Which of 10 crystals of space group P3m1 that contain carbon has an elastic constant C13 of 184 GPa, to within 5 GPa? To find out, the elastic constant C13 is calculated for one candidate at a time with PET-MAD-S 1.6 in UPET. Earlier calculations already give the formation energy of each candidate, as the table below shows.

<table>
<tr><th>candidate</th><th>formation energy (eV/atom)</th></tr>
<tr><td>Nb4As3C</td><td>-0.5530</td></tr>
<tr><td>WSi3C4</td><td>-0.0441</td></tr>
<tr><td>TaV2CN2</td><td>-1.0143</td></tr>
<tr><td>Si4Ge2SnC3</td><td>0.3504</td></tr>
<tr><td>Hf3Mo3C2N4</td><td>-0.7744</td></tr>
<tr><td>Ti2GeSnC2</td><td>0.1155</td></tr>
<tr><td>Si5C</td><td>0.2649</td></tr>
<tr><td>TiWC</td><td>-0.5757</td></tr>
<tr><td>HfSi2SnC2</td><td>0.1085</td></tr>
<tr><td>TiSi2C3</td><td>-0.2643</td></tr>
</table>

Earlier results for crystals of space group P3m1 that contain carbon show that those with a higher formation energy mostly have a lower elastic constant C13, which helps to guide the choice. The search opens with Nb4As3C, and the result is 148 GPa. The last result is too low. Going to a lower formation energy means Hf3Mo3C2N4, with -0.7744 eV/atom, and its result is 193 GPa. A straight line through the last two points suggests a formation energy near -0.7301 eV/atom. Of those left, TiWC (-0.5757 eV/atom) comes closest, and yields 151 GPa. Here the search runs out of candidates. The guiding rule and the figures gathered over three runs suggest that the crystal in question ought to have a formation energy between -0.7744 eV/atom and -0.5757 eV/atom. None of the untried crystals falls within those bounds, however. The best result remains that of Hf3Mo3C2N4, at 193 GPa.